The maximum zone-centre phonon frequency without LO shift is to be 906.48 cm⁻¹, within 30.00 cm⁻¹, for one of 13 crystals that contain rhenium. Candidates are calculated singly with PET-MAD-S 1.6, using UPET 0.3.1. The table gives the known mean atomic mass of each candidate.

| candidate | mean atomic mass (u) |
|---|---|
| HfVRe (Imma) | 138.55 |
| ReWS6 (P4/mmm) | 70.30 |
| CsReN2F2 (C2/c) | 64.19 |
| TaNbRe2 (P2/m) | 161.57 |
| ReW3 (P2/m) | 184.43 |
| ReMoO6 (P4mm) | 47.27 |
| ReWMoS9 (P3m1) | 62.88 |
| Re3MoTe4S4 (R3m) | 107.77 |
| ReW7 (P-4m2) | 184.14 |
| TiTaRe2 (P2/m) | 150.31 |
| MgReN2 (P6_3/mmc) | 59.63 |
| TaRe3Te4S4 (R3m) | 114.85 |
| ReMoO6 (P4/mmm) | 47.27 |

Earlier results suggest that, for crystals that contain rhenium, a higher mean atomic mass usually comes with a lower maximum zone-centre phonon frequency without LO shift, so we choose accordingly.

Candidate 1 is TaNbRe2, with a maximum zone-centre phonon frequency without LO shift of 221.35 cm⁻¹. The result is too low, so a crystal with a lower mean atomic mass comes next: ReMoO6 (P4mm), with a mean atomic mass of 47.27 u. It gives 900.47 cm⁻¹. That matches the target within the tolerance, and the search is complete after two runs.